The search covers 13 films that contain gold for an electron affinity of 4.1 eV ± 0.1 eV. Each candidate is calculated separately with PBE in VASP.

The candidates and their mean nearest-neighbour distances, from earlier calculations:

```
candidate,crystal structure,film,mean nearest-neighbour distance (Å)
AlAuC2N4(010),C2/m,7.9 Å,1.4193
GaAuAsP(11-20),R3m,7.8 Å,2.3694
Cs3RbNa2Au6Se6(010),–,"11 Å, Na at the surface",2.7576
GaAuTeS(11-20),R3m,8.5 Å,2.3901
Cs3RbK2Au6Se6(010),–,"11 Å, K at the surface",2.8001
Cu3AuSO(11-20),R3m,9.8 Å,2.0053
AlAuO2(11-20),P6_3/mmc,5.9 Å,1.8641
Au2O3(010),Fdd2,13.0 Å,1.9920
InAuTe2(11-20),P3m1,4.6 Å,2.6955
ScAuGe(110),half-Heusler,4.4 Å,2.6550
CsNaAu2(110),P4/mmm,5.6 Å,3.1453
AuSbTe2(11-20),R3m,4.1 Å,2.7018
GaAuTe2(11-20),R3m,4.5 Å,2.6245
```

For films that contain gold, earlier results link a larger mean nearest-neighbour distance to a smaller electron affinity in most cases. This trend guides which candidate comes next.

Starting with Au2O3(010), the calculated electron affinity is 6.3 eV.

The value is too high. CsNaAu2(110), whose mean nearest-neighbour distance is larger at 3.1453 Å, gives 2.8 eV.

Linear estimate: mean nearest-neighbour distance near 2.7169 Å. The nearest remaining candidate, AuSbTe2(11-20) at 2.7018 Å, gives 3.9 eV.

A straight line through the last two results puts the target at a mean nearest-neighbour distance of about 2.6212 Å. Closest among those left is GaAuTe2(11-20) (2.6245 Å), which gives 3.8 eV.

The rule of thumb fails for GaAuTe2(11-20): its result is further from the target. Factors besides mean nearest-neighbour distance play a part. GaAuTeS(11-20) follows, chosen for its smaller mean nearest-neighbour distance of 2.3901 Å. Result: 4.1 eV.

The result lies within the tolerance, so the search stops at this crystal.